For Ti2N (I4_1/amd), what biaxial strain in the (001) plane gives a density of states at the Fermi level of 0.482 states/eV per atom within 0.010 states/eV per atom? Calculations with PBEsol, done in the unnamed plane-wave code, will tell us. Keep in mind that the search is limited to the settings -3, -1.5, 0, +1.5 and +3 %, because runs can only be carried out at these.

The first run, at 0 %, gives 0.403 states/eV per atom. The value is below the target. With only one point we cannot yet say in which direction to move, so we try +3 % next and get 0.505 states/eV per atom. The results at 0 % and +3 % bracket the target. A run at +1.5 %, between the two, gives 0.451 states/eV per atom. The search ends without a setting that meets the target. The target of 0.482 states/eV per atom lies between the results for +1.5 % and +3 %, which are neighbouring settings, but neither result is within the tolerance. The closer of the two is +3 %, with 0.505 states/eV per atom. A straight line between the two results reaches the target at about +2.4 %.